The question is which of 8 crystals that contain phosphorus reaches a minimum optical phonon frequency of 62.7 cm⁻¹, to within 2.0 cm⁻¹. Each candidate is calculated separately with PET-OMat-S, using UPET. Before choosing, we collect what is already known. Earlier calculations provide the bulk modulus for each candidate:

| candidate | structure | bulk modulus (GPa) |
|---|---|---|
| YInP2 | R-3m | 77.1 |
| Al2InAs2P | I-4m2 | 64.4 |
| Cr2Cu2AsP | P4mm | 111.0 |
| AlIn2P3 | I-4m2 | 66.0 |
| Zn2Pb2As3P | C2 | 48.9 |
| Co2Cu2AsP | P4mm | 156.0 |
| Ta3NbP4 | Pmm2 | 196.3 |
| NbSiP | P4/nmm | 172.7 |

For crystals that contain phosphorus, earlier results give a useful rule: when the bulk modulus is higher, the minimum optical phonon frequency is mostly higher too. The choice below follows this rule.

We start with Cr2Cu2AsP, which gives 90.9 cm⁻¹.

Too high. Following the rule of thumb, we pick AlIn2P3, with a lower bulk modulus of 66.0 GPa. The result is 66.2 cm⁻¹.

From the last two results, a straight line points to a bulk modulus near 59.6 GPa. Al2InAs2P is nearest among those left, with 64.4 GPa, and gives 64.5 cm⁻¹.

The result lies within the tolerance around the target, which makes this crystal the answer to the search.